For ZrTi3V2N6 (Pmm2), the question is which biaxial strain in the (001) plane gives a strain normal to the plane of 1.1 % within 0.1 %. It is answered with PBEsol calculations, run in VASP 6.6.1. The choice is limited to -1.6, -0.8, +0.8 and +1.6 %, since these are the only settings at which runs can be made.

The search starts at -1.6 %, with a result of 1.3 %. It is known that a crystal that is stretched in a plane usually gets thinner across it. As the value obtained so far is too high, the search moves to +0.8 %, and the result there is -0.5 %.

With the target between the results at -1.6 % and +0.8 %, the next setting is -0.8 %, inside that range. The result is 0.6 %. Since the results for -1.6 % and -0.8 % bracket 1.1 % but neither is within the tolerance, no available setting meets the target. The closest result, 1.3 %, comes from -1.6 %. A linear estimate between the two puts the target at approximately -1.37 %.